**Solution: the biaxial strain in the (001) plane needed for a given volume per atom of KLaZr2O6 (I-42m)**

We look for the biaxial strain in the (001) plane that brings the volume per atom of KLaZr2O6 (I-42m) to 13.49 Å³, allowing a deviation of 0.03 Å³. Each run uses PBEsol in VASP. Only the settings -3.6, -2.4, -1.2 and 0 % are available for the runs, so the answer has to be one of these.

The search begins with a run at -3.6 %, which gives 13.07 Å³. It is known that stretching a crystal usually gives it more volume. Since the value so far is too low, this points the search toward -1.2 %, and that setting gives 13.47 Å³. No more runs are needed, since this result is within the tolerance of the target.